The aim was to find which of 10 films that contain tin had a surface energy of 1.112 J/m², within 0.030 J/m². The surface energy was calculated for one candidate at a time with MACE-MPA-0 in MACE 0.3.16. Each candidate's mean nearest-neighbour distance, as obtained in earlier calculations, is given in the following table.

```
candidate         crystal structure    film  mean nearest-neighbour distance (Å)
GeSnN2(010)                    Ima2  11.7 Å                                 1.95
HfSnO4(110)                  I4_1md   7.2 Å                                 2.03
InSn(110)                    P4/mmm   4.7 Å                                 3.27
Si2GeSnC2(11-20)               P3m1   5.3 Å                                 1.96
SnPb(11-20)                    R-3m   5.1 Å                                 3.23
TaSnS2(11-20)              P6_3/mmc   8.2 Å                                 2.52
SrSnO3(001)                    Pnma  11.4 Å                                 2.15
Sn3Te2Se(10-10)               P-3m1   7.6 Å                                 2.93
Cd2SnO4(010)                   Pbam  10.0 Å                                 2.14
MgSn(100)                      Pmmn   8.9 Å                                 2.97
```

The choice of candidates followed a trend seen in earlier results for films that contain tin: where the mean nearest-neighbour distance was larger, the surface energy was mostly lower. Candidate 1, InSn(110), gave a surface energy of 0.343 J/m². The result lay below the target. The next candidate, HfSnO4(110), had a smaller mean nearest-neighbour distance (2.03 Å) and gave 1.104 J/m². The match was found here, after two runs.